For MnGeO3 (R-3), which strain along [0001] under uniaxial stress gives a volume per atom of 10.707 Å³? A result within 0.010 Å³ counts. We find out with SevenNet-l3i5 in SevenNet. Pick from -3.6, -2.4, -1.2 and 0 %. Those are the only settings we can run.

The first run, at 0 %, gives 10.915 Å³. The last value was too high. Since stretching a crystal usually gives it more volume, the right move is toward -1.2 %. The result there is 10.846 Å³. The linear estimate from the last two runs is about -3.6 %. The nearest setting is -3.6 %. There we get 10.712 Å³. That is within the tolerance, so the search stops here.